This part records a search among 15 sheets that contain sulfur for an interlayer binding energy of 0.337 J/m², within 0.010 J/m². Each candidate was calculated on its own with PBE+D3(BJ) in VASP.

Earlier calculations give the layer spacing for all candidates. I list them below.

```json
[
  {"candidate": "GaS", "form": "turned 180°, S over S", "layer spacing (Å)": 8.2980},
  {"candidate": "BiSbS3", "form": "parallel, S over S", "layer spacing (Å)": 10.0584},
  {"candidate": "BiSbTe2S", "form": "parallel, Te over Sb", "layer spacing (Å)": 10.0205},
  {"candidate": "GaInSeS", "form": "parallel, Se over a hollow", "layer spacing (Å)": 8.0412},
  {"candidate": "InS", "form": "parallel, S over a hollow", "layer spacing (Å)": 8.0663},
  {"candidate": "In2S3", "form": "parallel, S over S", "layer spacing (Å)": 9.6265},
  {"candidate": "In2SeS", "form": "turned 180°, Se over a hollow", "layer spacing (Å)": 8.1431},
  {"candidate": "MoTeS", "form": "parallel, S over a hollow", "layer spacing (Å)": 6.4947},
  {"candidate": "TaS2", "form": "parallel, S over a deeper S", "layer spacing (Å)": 5.8097},
  {"candidate": "GaSbSe2S", "form": "parallel, Se over Se", "layer spacing (Å)": 9.0799},
  {"candidate": "PtSeS", "form": "parallel, S over Pt", "layer spacing (Å)": 5.4673},
  {"candidate": "HfS2", "form": "turned 180°, S over Hf", "layer spacing (Å)": 5.8603},
  {"candidate": "GaInS2", "form": "parallel, S over a deeper S", "layer spacing (Å)": 7.8677},
  {"candidate": "MoS2", "form": "turned 180°, S over S", "layer spacing (Å)": 6.6381},
  {"candidate": "Pt2TeS", "form": "turned 180°, S over Pt", "layer spacing (Å)": 6.5941}
]
```

Earlier results show that, among sheets that contain sulfur, a larger layer spacing mostly goes with a lower interlayer binding energy. This guided which candidate I tried next.

I started with PtSeS, whose interlayer binding energy came out as 0.433 J/m².

The result was above the target, so the next run was MoTeS, with its larger layer spacing of 6.4947 Å. It gave 0.545 J/m².

With MoTeS the value moved away from the target, which the rule of thumb did not predict. The layer spacing is not the whole story, and I continued. To bring the value down, I turned to a crystal with a larger layer spacing. That was GaS, at 8.2980 Å, which gave 0.195 J/m².

From a linear estimate through the last two results, the target lies near a layer spacing of 7.5664 Å. The closest remaining candidate is GaInS2, at 7.8677 Å. It gave 0.283 J/m².

Since the result was too low, the next candidate needed a smaller layer spacing. I chose MoS2, with 6.6381 Å, and got 0.340 J/m².

Since this result is within the tolerance, I stopped here. This is the crystal the search was for.